## Search over biaxial strain in the (10-10) plane for a set strain normal to the plane of Co3PdSi4 (R3)

Target: a strain normal to the plane of −1.7 % for Co3PdSi4 (R3), within 0.2 %. To get there, the biaxial strain in the (10-10) plane is changed and each run is calculated in VASP 6.6.1 with PBEsol. The available settings are -2, -1, +1 and +2 %, and no others can be run.

First run at −2 %: 2.0 %. So far the value is too high. Known from physics: a crystal that is stretched in a plane usually gets thinner across it. Next run uses +1 % and gives −0.9 %. The last two runs, joined by a straight line, put the target near +1.8 %. Next is +2 %, the nearest available, with −1.7 %. Target reached, and the search ends after three runs.